## Searching elemental crystals for a target elastic constant C12

For 13 elemental crystals, the question is which one has an elastic constant C12 of 63.2 GPa, give or take 9.0 GPa. The elastic constant C12 of each candidate is calculated in turn with SevenNet-0 in SevenNet 0.13.0. From earlier calculations, the candidates have the following values of the volume per atom.

```
candidate  structure  volume per atom (Å³)
As             Pm-3m                 20.32
Ni               hcp                 10.79
Ca               bcc                 41.56
Ag               bcc                 18.10
Al               fcc                 16.46
Ag               fcc                 18.09
Rh               fcc                 14.26
Mg               bcc                 22.79
Ti               bcc                 17.20
Co               hcp                 10.78
K                bcc                 75.75
Sb               bcc                 27.09
Ru               fcc                 13.94
```

The choice of candidates follows a pattern seen in earlier results for elemental crystals: a larger volume per atom mostly comes with a lower elastic constant C12.

First in line is K, with an elastic constant C12 of 2.0 GPa. Since the value is below the target, a candidate with a smaller volume per atom is chosen: Ca, at 41.56 Å³. Its result is 18.9 GPa. With the result too low, Sb follows, having a smaller volume per atom of 27.09 Å³. It gives 47.6 GPa. Drawing a straight line through the last two points, the target lies near a volume per atom of 19.22 Å³. The closest candidate left is As, at 20.32 Å³, with a result of -5.0 GPa. Contrary to the rule of thumb, As took the value further from the target. Clearly volume per atom does not decide everything, and the search continues. With the result too low, Co follows, having a smaller volume per atom of 10.78 Å³. It gives 62.4 GPa. The search ends here, since this crystal meets the target of 63.2 GPa.